# Search over pressure for a chosen lattice parameter a of HfSnO4 (P4/mmm)

The lattice parameter a of HfSnO4 (P4/mmm) depends on the pressure, and PBEsol runs in GPAW are used to find where it reaches 3.5457 Å, within 0.0030 Å. Calculations can be performed at 0, 4, 8 and 12 GPa only.

At 0 GPa, the first run yields 3.5817 Å.

It is known that pressure usually shortens the lattice parameters. As the value so far is too high, 4 GPa is the appropriate next setting. It yields 3.5624 Å.

The linear estimate from the last two runs is about 7.5 GPa. The run at 8 GPa, the closest available setting, gives 3.5446 Å.

This value is close enough to the target, and the search stops here.